The minimum direct gap of 13 crystals of two elements is calculated one by one with PBEsol+D3 in SIESTA until one comes within 0.20 eV of 3.25 eV. The calculations start from structures that had been relaxed beforehand with PBEsol. The table below gives the known mean atomic mass of each candidate.

```
candidate    structure  mean atomic mass (u)
Si3N4            Fd-3m                  20.0
SiO2            P3_221                  20.0
GaN        zinc blende                  41.9
Si3P4             P31c                  29.7
SiO2              Ima2                  20.0
Si3N4             P31c                  20.0
SiC        zinc blende                  20.0
CuH           wurtzite                  32.3
Si3As4            P31c                  54.8
AgP2            P2_1/c                  56.6
Mg3P2            P-3m1                  27.0
GeO2            P6_222                  34.9
Al2O3             R-3c                  20.4
```

Since earlier results for crystals of two elements show that those with a higher mean atomic mass mostly have a smaller minimum direct gap, the mean atomic mass of each candidate offered a guide to where its minimum direct gap would lie.

The first result is that of Si3As4: 0.26 eV.

The result lies below the target. The next candidate therefore has a lower mean atomic mass: GaN, at 41.9 u, which gives 1.83 eV.

A straight line through the last two results puts the target at a mean atomic mass of about 30.2 u. Of the candidates left, Si3P4 comes nearest (29.7 u), and it gives 0.71 eV.

With Si3P4, the result moved in the wrong direction, so the mean atomic mass does not fully determine the outcome. The search continues from here. With the value too low, a candidate with a lower mean atomic mass follows. Si3N4 (Fd-3m), whose mean atomic mass is 20.0 u, gives 3.25 eV.

With a value of 3.25 eV, Si3N4 (Fd-3m) meets the target of 3.25 eV, after four runs in total.